Finding the biaxial strain in the (10-10) plane that gives Zn5Te3Se2 (R3m) a target strain normal to the plane

At which biaxial strain in the (10-10) plane does the strain normal to the plane of Zn5Te3Se2 (R3m) reach -0.82 %, within 0.20 %? I answer this with PBE calculations in VASP 6.6.1. The available settings are -2, -1, +1 and +2 %, and I have no runs between them.

The run at +2 % comes first and gives -1.45 %. So far the result is too low, and a crystal that is stretched in a plane usually gets thinner across it. I therefore tried +1 % next and got -0.74 %. This is within the tolerance, so I stopped after two runs.